Selecting from crystals of space group Pbcn by mean nearest-neighbour distance

This section describes a search among 9 crystals of space group Pbcn for a mean nearest-neighbour distance of 1.88 Å, within a tolerance of 0.02 Å. Each candidate was calculated in turn with SevenNet-0+D3(BJ) as implemented in SevenNet.

The following table gives the known mean atomic mass of each candidate.

| candidate | mean atomic mass (u) |
|---|---|
| LiInF4 | 33 |
| CS2 | 25 |
| MgNb2O6 | 34 |
| CO2 | 15 |
| TaAlO4 | 45 |
| SiO2 | 20 |
| Ru2Si3 | 57 |
| GeO2 | 35 |
| SnO2 | 50 |

Earlier results for crystals of space group Pbcn show that those with a higher mean atomic mass mostly have a larger mean nearest-neighbour distance. We use this to guide the choice of candidates.

We started with SnO2, which gives 2.05 Å. This is too high, so the next candidate should have a lower mean atomic mass. We chose TaAlO4, with a mean atomic mass of 45 u, which gives 1.90 Å. This crystal is the one we were looking for, and the search ends here.